Which of the crystals that contain sulfur comes closest to the wanted Debye temperature

Which of 9 crystals that contain sulfur has a Debye temperature of 190.08 K, within 4.00 K? To find out, we calculate the Debye temperature for one candidate after another with PET-OMAD-S in UPET.

The following table lists the mean atomic mass of all candidates, which is already available.

| candidate | structure | mean atomic mass (u) |
|---|---|---|
| Zn2SO | P-4m2 | 44.7 |
| ZnHgTeS | R3m | 106.4 |
| In2CS | R3m | 68.4 |
| ZnBi2S4 | I-42d | 87.4 |
| PdSeS | P2_1/c | 72.5 |
| GeSn3Se2S6 | C2/m | 64.9 |
| InCdS2Br | C2/m | 74.3 |
| NiS | NiAs type | 45.4 |
| Hg4Se3S | P-4m2 | 133.9 |

For crystals that contain sulfur, earlier results suggest that the mean atomic mass and the Debye temperature mostly move in opposite directions, so those with a higher mean atomic mass tend to have a lower Debye temperature. This guides the choice. For NiS, the first candidate, the calculation yields 263.61 K. That is too high, so a crystal with a higher mean atomic mass is next: InCdS2Br, whose mean atomic mass is 74.3 u. It gives 227.60 K. A straight line through the last two results puts the target at a mean atomic mass of about 104.4 u. Of the remaining candidates, ZnHgTeS comes nearest with 106.4 u, and it gives 187.94 K. Since the result agrees with the target value, 190.08 K, within the tolerance, this is the crystal we wanted.